Adjustment of the onset of strong absorption of Ca2GeO4 (I4/mmm) by biaxial strain in the (100) plane

The following runs, performed with r2SCAN in VASP 6.6.1, seek the biaxial strain in the (100) plane that brings the onset of strong absorption of Ca2GeO4 (I4/mmm) to 5.139 eV, with a tolerance of 0.020 eV. Calculations are available only at the following settings: -0.75, 0, +0.75 and +1.5 %.

The initial setting is +0.75 %, and the corresponding result is 5.240 eV. As the result exceeds the target and the direction of change is not yet known, a further run follows at +1.5 %, giving 5.127 eV. This is close enough to the target of 5.139 eV to satisfy the tolerance. The search therefore ends, having required two runs.